The ionisation energy of films with (101) faces and a search for a target value

This part looks for a crystal among 11 films with (101) faces whose ionisation energy is 6.0 eV, with a tolerance of 0.1 eV. Candidates are calculated one after the other with PBE, using GPAW. The crystal structures used here had been relaxed beforehand with a different method, PBEsol. From previous calculations, the band gap is known for all of the candidates. These values are collected in the table.

```
candidate      crystal structure    film  band gap (eV)
TiO2(101)               I4_1/amd  10.5 Å            2.6
HfO2(101)               P4_2/nmc  11.7 Å            4.2
PtS(101)                P4_2/mmc  12.1 Å            0.4
Bi2SeO2(101)              I4/mmm  11.1 Å            1.4
InTlSe2(101)              I4/mcm   5.2 Å            1.4
ZnGa2S4(101)               I-42m  18.6 Å            2.0
Zr4HfO10(101)               I4/m   8.5 Å            3.8
In2CdSe4(101)              I-42m   5.2 Å            1.4
HfGeO4(101)               I4_1/a   8.8 Å            3.3
TeO2(101)               P4_32_12   8.1 Å            2.3
InTe(101)                 I4/mcm   8.1 Å            0.2
```

The choice of candidates was guided by a trend seen in earlier results for films with (101) faces: those with a larger band gap mostly have a higher ionisation energy.

1. Starting with Zr4HfO10(101), the ionisation energy comes out as 6.4 eV.
2. The value is too high. The next choice is therefore TiO2(101), which has a smaller band gap of 2.6 eV, and its result is 7.5 eV.
3. Here the rule of thumb fails, because the result for TiO2(101) moved away from the target. The band gap alone does not decide the outcome, so the search continues. Since the result is above the target, a crystal with a smaller band gap is chosen next. This is PtS(101), whose band gap is 0.4 eV, and it gives 5.3 eV.
4. This is too low, so the next candidate has a larger band gap: Bi2SeO2(101), with 1.4 eV. It gives 4.3 eV.
5. The result for Bi2SeO2(101) moved away from the target, against the rule of thumb, so the band gap is not all that counts. The search goes on from here. Since the result is below the target, a crystal with a larger band gap is chosen next. This is TeO2(101), whose band gap is 2.3 eV, and it gives 6.0 eV.

The result is within the tolerance, which means this crystal is the answer, found after five runs.